**Screening of crystals that contain zinc by band gap**

Among 10 crystals that contain zinc, a crystal with a band gap within 0.1 eV of 1.2 eV is sought. Each candidate is calculated in turn with PBEsol, using VASP 6.6.1. The table below gives the known mean atomic mass of every candidate.

| candidate | structure | mean atomic mass (u) |
|---|---|---|
| SrZn2CO | P3m1 | 49 |
| MnZnO3 | R32 | 34 |
| Zn3Pt2 | P6_3/mmc | 117 |
| MgZn3Hg2Se6 | Cc | 91 |
| Ta2ZnCdO7 | Imma | 59 |
| Mg3ZnSeS3 | Amm2 | 39 |
| MgZnHg2S4 | Pmm2 | 77 |
| MnZnTe2 | P-6m2 | 94 |
| Zn3Hg3Se2S4 | P1 | 90 |
| ZnCd3Te3S | R3m | 102 |

Since earlier results for crystals that contain zinc mostly pair a higher mean atomic mass with a smaller band gap, the candidates are chosen accordingly.

We start with ZnCd3Te3S, which gives 0.6 eV.

Below the target, the search moves to a lower mean atomic mass and takes MgZnHg2S4 (77 u). This gives 0.6 eV.

Being below the target, this calls for a lower mean atomic mass. SrZn2CO, at 49 u, gives 0.0 eV.

Contrary to the rule of thumb, SrZn2CO lies further from the target. The mean atomic mass alone does not decide the result, and the search goes on. Being below the target, this calls for a lower mean atomic mass. MnZnO3, at 34 u, gives 1.2 eV.

This result lies within the tolerance, so this crystal is the one looked for.